# Finding a crystal with a given density among crystals that contain mercury

Suppose we want a crystal with a density of 10.38 g/cm³, give or take 0.20 g/cm³, among 15 crystals that contain mercury. We calculate the density of the candidates one by one with SevenNet-l3i5, using SevenNet. The table below gives the known mean atomic mass of each candidate.

\begin{tabular}{lrr}
\hline
candidate & structure & mean atomic mass (u) \\
\hline
Zn3HgTeS3 & Cm & 77.56 \\
MgZn2HgTe4 & I-42m & 108.26 \\
HgPbSe2 & P3m1 & 141.43 \\
MgHg3O4 & Cmmm & 86.26 \\
MgHg2Te3 & I-4m2 & 134.71 \\
Zn2Hg2Te3S & Pmm2 & 118.35 \\
KHgF3 & cubic perovskite & 59.34 \\
Mn2Ni4HgSi & R-3m & 71.67 \\
Lu4MgHgS8 & F-43m & 84.38 \\
Al2CuHgO4 & P-6m2 & 47.76 \\
HgSnPb4Se6 & P-3m1 & 135.16 \\
Hg5TeSe2S2 & Imm2 & 135.26 \\
Cu2HgSnS4 & I-42m & 71.83 \\
GaHg2 & P-62m & 156.97 \\
RbHg2BO3F2 & R32 & 64.83 \\
\hline
\end{tabular}

Our choice was guided by earlier results for crystals that contain mercury, which show that those with a higher mean atomic mass mostly also have a higher density.

We start with Zn2Hg2Te3S. Its density is 6.46 g/cm³.

The result is below the target. Following the rule of thumb, we turn to a higher mean atomic mass and try GaHg2 (156.97 u), which gives 10.47 g/cm³.

This crystal fulfils the target of 10.38 g/cm³. It is the one we were looking for, found after two runs.